Search among crystals of space group P4/mmm that contain ruthenium for a crystal with the wanted mean nearest-neighbour distance

Runs with PET-OMAD-S in UPET 0.3.1 are made on 14 crystals of space group P4/mmm that contain ruthenium, one candidate at a time, to find one with a mean nearest-neighbour distance of 2.6587 Å to within 0.0070 Å. Each candidate's mean atomic mass is already on hand and is given in the table below.

```
candidate   mean atomic mass (u)
IrRu                       146.6
TiAl2Ru3                    67.5
TaRu                       141.0
Al4CuRu                     45.4
NbAl2Ru3                    75.0
Al2CoRu                     53.5
TiNbAl2Ru4                  74.9
Cu3Ru                       72.9
Ti5Ru4W                     82.7
TiTa2Ru3                   118.8
Ga2CoRu                     74.9
TiNb4Ru5                    92.5
TiNbRu6                     93.4
Ti2TaRu3                    96.6
```

Previous results suggest that, for crystals of space group P4/mmm that contain ruthenium, the mean nearest-neighbour distance is mostly larger where the mean atomic mass is higher. Candidates are picked with this in mind.

The calculation for Al2CoRu, the first candidate, gives 2.5167 Å. Below target, hence a candidate with a higher mean atomic mass: TiTa2Ru3, with 118.8 u, giving 2.6793 Å. Above target, hence a candidate with a lower mean atomic mass: Ti2TaRu3, with 96.6 u, giving 2.6562 Å. This is the crystal we were looking for, so the search stops here.